Searching crystals of space group P4/mmm for a target longitudinal speed of sound

Among 12 crystals of space group P4/mmm, one with a longitudinal speed of sound of 6.3 km/s is sought. The tolerance is 0.2 km/s. Candidates are calculated one after the other with PET-OMAD-S in UPET.

Earlier calculations supply the mean nearest-neighbour distance. The table gives it for every candidate.

| candidate | mean nearest-neighbour distance (Å) |
|---|---|
| TiNbC2 | 2.185 |
| Pt8SiGe3 | 2.486 |
| TiRu5W4 | 2.677 |
| Ti2AlRu | 2.665 |
| RhIr | 2.689 |
| WSO2 | 2.009 |
| YMg2SbC | 2.444 |
| Sc2AlGaN4 | 2.137 |
| CsAg4Se3 | 2.772 |
| TiSF2 | 2.033 |
| SnPb3Te3Se | 3.104 |
| Ti2Al2RhRu3 | 2.573 |

Among crystals of space group P4/mmm, a larger mean nearest-neighbour distance mostly goes with a lower longitudinal speed of sound. Earlier results show this. The choice of candidate follows from it. A first calculation for SnPb3Te3Se gives 2.9 km/s. The value falls short. A smaller mean nearest-neighbour distance should help. Ti2Al2RhRu3 has 2.573 Å and gives 6.3 km/s. That is the crystal looked for. No further candidates are needed.